Out of 11 films that contain indium, we look for a crystal whose surface energy comes to 1.0 J/m², allowing 0.1 J/m². Its surface energy is computed candidate by candidate with PBE in Quantum ESPRESSO.

Each candidate's mean nearest-neighbour distance is available from earlier calculations, and the table that follows sets these values side by side.

| candidate | crystal structure | film | mean nearest-neighbour distance (Å) |
|---|---|---|---|
| ScInO3(11-20) | R3c | 10.9 Å | 2.0621 |
| InCuO2(10-10) | R-3m | 6.8 Å | 1.8903 |
| AlInP2(11-20) | R3m | 8.1 Å | 2.4042 |
| In3Sb2P(11-20) | P3m1 | 9.1 Å | 2.7112 |
| Ga4InAs5(11-20) | R3m | 6.2 Å | 2.4974 |
| Ga3In2P5(010) | Cm | 4.0 Å | 2.3561 |
| Sc4InN5(001) | I4/m | 4.5 Å | 2.1651 |
| InP(001) | rock salt | 13.8 Å | 2.7290 |
| AlInSbAs(11-20) | R3m | 6.6 Å | 2.5700 |
| ScIn2N3(100) | Cmc2_1 | 5.3 Å | 2.0844 |
| Al2GaInN4(11-20) | P3m1 | 8.1 Å | 1.9030 |

In earlier results for films that contain indium, a larger mean nearest-neighbour distance has mostly been accompanied by a lower surface energy. We use this trend to decide which of the candidates to examine. The search begins with Ga3In2P5(010), which yields 0.5 J/m². That result is too low, so a crystal with a smaller mean nearest-neighbour distance comes next: ScInO3(11-20), whose mean nearest-neighbour distance is 2.0621 Å. It gives 1.2 J/m². The linear estimate based on the two most recent results is a mean nearest-neighbour distance of about 2.1461 Å. Sc4InN5(001) comes closest among the remaining crystals, at 2.1651 Å, and gives 1.0 J/m². This is within the tolerance around the target of 1.0 J/m², so the crystal sought has been found.